Screening sulfur-doped crystals for a chosen change in volume per atom

Runs with r2SCAN in GPAW are used to find a crystal with a change in volume per atom of 5.9 %, within 0.2 %. There are 12 sulfur-doped crystals to choose from, and they are calculated one at a time. The table shows the distance to the site's neighbours for each candidate. These values were obtained in earlier calculations.

```
candidate,crystal structure,defect,mean distance to neighbours (Å)
Si2GeN4,Imma,"S-doped, cell of 28 atoms",2.22
Be2SiGeAs4,I-4,"S-doped, cell of 32 atoms",2.31
SrCl2,fluorite,"S-doped, cell of 24 atoms",3.04
B6P,R-3m,"S-doped, cell of 28 atoms",1.88
Li3P,P6_3/mmc,"S-doped, cell of 24 atoms",2.69
Sr3P4,Fdd2,"S-doped, cell of 28 atoms",2.55
InAlN2,Cm,"S-doped, cell of 36 atoms",2.39
GaAlAs2,Cm,"S-doped, cell of 32 atoms",2.47
Na5H7Se4O18,P-1,"S-doped, cell of 34 atoms",1.35
GaInSb2,P3m1,"S-doped, cell of 36 atoms",2.61
AlIn2N3,P3m1,"S-doped, cell of 36 atoms",2.48
Al2Ga4P3N3,P3m1,"S-doped, cell of 36 atoms",2.36
```

For sulfur-doped crystals, earlier results link distance to the site's neighbours and change in volume per atom. A higher value of one mostly comes with a lower value of the other. The choice of candidates follows this.

The first candidate is S-doped Si2GeN4. Its change in volume per atom comes out as 5.2 %.

The result is too low. So the search turns to a smaller distance to the site's neighbours. The choice is S-doped B6P, at 1.88 Å. Its result is 0.8 %.

The result for S-doped B6P moved away from the target, against the rule of thumb. So the distance to the site's neighbours is not all that counts. The search goes on. Since the value falls short of the target, the search moves to S-doped Na5H7Se4O18, whose distance to the site's neighbours of 1.35 Å is smaller. Its result is 6.0 %.

This value is close enough to the target. No further crystal is checked.